Selecting crystals that contain aluminium by minimum direct gap

Among 8 crystals that contain aluminium, the one sought has a minimum direct gap of 0.709 eV, allowing 0.080 eV. Its minimum direct gap is obtained candidate by candidate with r2SCAN in GPAW 26.7.0. The table lists the mean nearest-neighbour distance for each candidate, known from earlier calculations.

| candidate | mean nearest-neighbour distance (Å) |
|---|---|
| Ga3AlAs4 (Amm2) | 2.4579 |
| AlTlS2 (P6_3/mmc) | 2.6321 |
| AlGaSbAs (Pmm2) | 2.5290 |
| Al2TeC (R3m) | 2.1440 |
| LaNb2AlO8 (Cm) | 1.9050 |
| AlAgS2 (I-42d) | 2.3379 |
| AlGa4As5 (R3m) | 2.4580 |
| AlGa2N3 (P6_3mc) | 1.9259 |

Earlier results for crystals that contain aluminium show that those with a larger mean nearest-neighbour distance mostly have a smaller minimum direct gap. This guides the choice among the candidates. For AlGa4As5, the first candidate, the calculation gives 1.133 eV. Since the result exceeds the target, AlGaSbAs follows, its mean nearest-neighbour distance being larger at 2.5290 Å. The result is 0.715 eV. This crystal matches the target of 0.709 eV and is the one that was looked for. The search ends after two runs.